At which strain along [110] under uniaxial stress does the volume per atom of Al2CoIr (P4/mmm) reach 12.298 Å³, within 0.010 Å³? Calculations with PBEsol in VASP 6.6.1 answer this. Each run must use one of the following settings: -2, -1, 0, +1 and +2 %.

The search starts at 0 % with a result of 12.362 Å³. So far the value is too high. Given that stretching a crystal usually gives it more volume, −2 % is run next and produces 12.241 Å³.

The last two runs give a linear estimate of about −1.1 %, so the next run is at −1 %, the nearest available setting. It gives 12.299 Å³. That is close enough to 12.298 Å³, and no further runs are made.